Minimum direct gap of LiNbO2 (P6_3/mmc) as a function of biaxial strain in the (0001) plane

The objective is a minimum direct gap of 2.42 eV for LiNbO2 (P6_3/mmc), to within 0.01 eV, by adjusting the biaxial strain in the (0001) plane. Each run is an HSE06@PBE calculation in GPAW. All crystal structures had been relaxed with PBE before the present calculations were made. Only the following settings can be evaluated: -1, -0.5, 0, +0.5 and +1 %.

The starting point is 0 %. The result there is 2.38 eV.

The result lies below the target. To establish the direction, a second run is carried out at -0.5 %, which yields 2.42 eV.

This is within the tolerance of the target, and the search ends.